# Volume per atom of SnSeS (P-3m1) as a function of biaxial strain in the (0001) plane

The aim is to find the biaxial strain in the (0001) plane at which SnSeS (P-3m1) has a volume per atom of 23.906 Å³, within 0.020 Å³. Method: PET-OMat-S+D3(BJ) in UPET. The available settings are -2.4, -1.6, -0.8 and 0 %, and no others can be run.

At 0 % the result is 24.081 Å³. -1.6 % comes next, because stretching a crystal usually gives it more volume and the value so far is too high. It gives 23.681 Å³. A linear estimate from the last two runs puts the target near -0.70 %. The closest setting, -0.8 %, gives 23.898 Å³. -0.8 % gives 23.898 Å³. That meets the target, after three runs.

The runs, in the order in which they were carried out, are as follows.

\begin{tabular}{lr}
\hline
strain (\%) & volume per atom (Å³) \\
\hline
0 & 24.081 \\
-1.6 & 23.681 \\
-0.8 & 23.898 \\
\hline
\end{tabular}